Among 17 crystals of space group P2/m, we seek a formation energy of -2.413 eV/atom, within 0.100 eV/atom. Each trial is one PBE calculation in CP2K 2026.2.

Below, mean nearest-neighbour distance for each candidate, taken from earlier calculations.

| candidate | mean nearest-neighbour distance (Å) |
|---|---|
| W3Mo | 2.744 |
| HfTiRu2O8 | 2.000 |
| Pb6Te5Se | 3.223 |
| RuMo7 | 2.715 |
| CaMgZn4As4 | 2.615 |
| ZrHfNb2O8 | 2.179 |
| TiW3 | 2.721 |
| TaW3 | 2.766 |
| Co2NiPtSi8 | 2.327 |
| CsK3Cd4Sb4 | 3.172 |
| Nb2Se5 | 2.521 |
| NbVO5 | 1.785 |
| ZrTiGe2 | 2.681 |
| ScNb3 | 2.851 |
| Ti2NbMoC4 | 2.175 |
| HfTi2NbN4 | 2.162 |
| Al5Ag | 2.803 |

Guide: in earlier results for crystals of space group P2/m, the formation energy is mostly higher where the mean nearest-neighbour distance is larger.

The search begins with Co2NiPtSi8, giving -0.384 eV/atom.

To bring the value down, we choose a smaller mean nearest-neighbour distance. NbVO5 has 1.785 Å and gives -2.387 eV/atom.

The search ends here: this crystal is the one sought, after two runs.